The aim of this search is the biaxial strain in the (0001) plane that brings the band gap of Ca3WO6 (R-3) to 3.779 eV within 0.008 eV. All runs use r2SCAN in GPAW 26.7.0. My runs are restricted to -2, -1, 0, +1 and +2 %.

I started at +2 %, which gives 3.696 eV. First run: extreme setting, value too low. Remaining settings lie on one side. Run at +1 % gives 3.738 eV. Drawing a straight line through the last two results, I estimate the target at roughly 0.0 %. I ran the closest available setting, 0 %, and got 3.780 eV. Since this is within the tolerance, no further runs were needed.